Band gap of Se (P3_221) as a function of strain along [11-20] under uniaxial stress

The question is which strain along [11-20] under uniaxial stress brings the band gap of Se (P3_221) to 0.31 eV, within 0.01 eV. It is answered by LDA calculations carried out with Elk. The calculations used crystal structures relaxed with PBE+D3(BJ). Runs are available at -1.5, 0, +1.5 and +3 % and at no intermediate or further settings.

At 0 %, the first calculation gives 0.36 eV. Because the value is too high and one point does not give the direction, the next run is at +3 %. The result is 0.47 eV.

From the last two runs, a linear estimate gives roughly -1.4 %. The next run is therefore at -1.5 %, the nearest possible setting, and gives 0.31 eV. The result is within the tolerance, which ends the search. In total, three runs were needed.